Search among crystals that contain silicon for a given band gap

Which of 13 crystals that contain silicon has a band gap of 4.98 eV, within 0.20 eV? We calculate the band gap for one candidate at a time with PBE0@PBE in GPAW. Structure relaxation was done with PBEsol prior to the calculations listed here. Known mean atomic mass of each candidate:

| candidate | mean atomic mass (u) |
|---|---|
| Si2Ge7Sn (Imm2) | 68 |
| ZrSi3C4 (P3m1) | 28 |
| HfSiGeSnO8 (P2) | 44 |
| HfSi2N4 (Cc) | 42 |
| Mg2SiGeN4 (P2_1) | 26 |
| Hf5SiN8 (F-43m) | 74 |
| SiO2 (C2) | 20 |
| SiSn3O8 (P2) | 43 |
| Si3Ge2 (C2/m) | 46 |
| Si5GeN8 (I-4) | 23 |
| Si3Ge2 (Cm) | 46 |
| Si3CO8 (Cmmm) | 19 |
| SiC (Imm2) | 20 |

Among crystals that contain silicon, a higher mean atomic mass mostly goes with a smaller band gap. Earlier results show this, and the search uses it.

First we calculate Si3Ge2 (Cm). The band gap is 1.63 eV. This falls short. The next candidate, Si3CO8, has a lower mean atomic mass of 19 u. Its result is 4.89 eV. This crystal is the match. The search took two runs.